The aim is to find the strain along [010] under uniaxial stress at which AlIn2As2P (Cm) has a volume per atom of 24.685 Å³, to within 0.010 Å³. Each trial setting is calculated with LDA using VASP. Runs are available at -0.8, 0, +0.8 and +1.6 % and at no other settings.

The first run, at 0 %, gives 24.767 Å³. The value obtained so far is too high. Since stretching a crystal usually gives it more volume, the next run uses -0.8 %, which gives 24.679 Å³. With this result inside the tolerance, we stop after two runs. By interpolation, the setting for exactly 24.685 Å³ lies at about -0.745 %.